Calculations with r2SCAN in VASP 6.6.1 were run one candidate at a time to find which of 8 crystals of space group R-3 gives a shear modulus of 10 GPa within 2 GPa. The table below records the volume per atom of each candidate, as obtained in earlier calculations.

```
candidate  volume per atom (Å³)
BaSnO3                    16.22
Te                        36.84
CaSnO3                    13.47
Si                        18.14
C                          5.64
SnPbO3                    17.18
KTaO3                     15.28
YScO3                     13.10
```

For crystals of space group R-3, earlier results indicated that the shear modulus was mostly lower where the volume per atom was larger. The search made use of this.

CaSnO3 was calculated first. Its shear modulus came out at 62 GPa.

Since the value exceeded the target, BaSnO3 was chosen for its larger volume per atom of 16.22 Å³. The result was 40 GPa.

Drawing a straight line through the last two points gave a volume per atom of about 19.97 Å³. Si, with 18.14 Å³, was nearest among those left and yielded 73 GPa.

The result for Si moved away from the target, contrary to the rule of thumb, so the volume per atom was not all that counted. The search continued. To bring the value down, a larger volume per atom was needed. Te, at 36.84 Å³, was calculated and returned 10 GPa.

This crystal fulfilled the target, 10 GPa, and the search ended after four runs.